Finding the biaxial strain in the (111) plane at which Li2InNi (F-43m) has the wanted Fermi velocity

We want to find the biaxial strain in the (111) plane at which the Fermi velocity of Li2InNi (F-43m) comes to 7.080 ×10⁵ m/s, to within 0.020 ×10⁵ m/s, using r2SCAN calculations in VASP. The crystal structures were relaxed beforehand with PBEsol, a different method from the one used for these values. The setup allows runs at -2.4, -1.2, 0, +1.2 and +2.4 % only, and nothing in between.

The first run, at 0 %, gives 7.182 ×10⁵ m/s. Too high, and with one run we do not know in which direction to change the setting. The second run, at +1.2 %, gives 7.082 ×10⁵ m/s. This lies close enough to the target value of 7.080 ×10⁵ m/s, so no further runs are needed.